## Screening crystals that contain iron for a wanted formation energy

Which of these 9 crystals that contain iron has a formation energy of -1.9232 eV/atom, to within 0.0700 eV/atom? We work through them one at a time with PBEsol in VASP.

Earlier calculations give the mean nearest-neighbour distance for each candidate, as listed below.

```
candidate	structure	mean nearest-neighbour distance (Å)
FePO4	Pnma	1.6007
Fe3Co2Ni6Pt	Pm	2.4423
Fe2CoPt	Pmm2	2.5529
Fe13Ge3	Pm-3m	2.4260
KFe2Sb2	I4/mmm	2.7385
Ba3Fe2TeO5	P4/mmm	2.3129
Sr2FeNiO6	P4/mmm	2.0310
La2TiFeS6	Fm-3m	2.4190
ZnFeTe2	Pmmm	2.7625
```

To pick candidates we lean on earlier results for crystals that contain iron: those with a larger mean nearest-neighbour distance mostly have a higher formation energy. Our first calculation is for ZnFeTe2: 0.0852 eV/atom. That is too high, so next we take a crystal with a smaller mean nearest-neighbour distance: Sr2FeNiO6, whose mean nearest-neighbour distance is 2.0310 Å. It gives -1.8788 eV/atom. That is within the tolerance, so this is the crystal we were looking for.